Which of 9 crystals of space group I-4m2 has a minimum optical phonon frequency of 175.1 cm⁻¹, within 4.0 cm⁻¹? I calculate the minimum optical phonon frequency with r2SCAN in VASP, one candidate at a time. Earlier calculations provide the volume per atom for each candidate, as follows.

| candidate | volume per atom (Å³) |
|---|---|
| Hg3TeS2 | 29.113 |
| Ga2InAsP2 | 22.826 |
| NbAlO4 | 11.405 |
| In3As2N | 23.494 |
| Y2H2C | 21.673 |
| AlIn2AsP2 | 24.640 |
| NbGaO4 | 12.166 |
| Al2BSb3 | 25.615 |
| NbInO4 | 13.955 |

Earlier results for crystals of space group I-4m2 show that those with a larger volume per atom mostly have a lower minimum optical phonon frequency. I used this to choose among the candidates.

The first candidate is NbGaO4, with a minimum optical phonon frequency of 124.9 cm⁻¹. Since the value is below the target, I choose NbAlO4, whose volume per atom is smaller at 11.405 Å³. Its result is 177.7 cm⁻¹. So this crystal is the one I was looking for, found after two runs.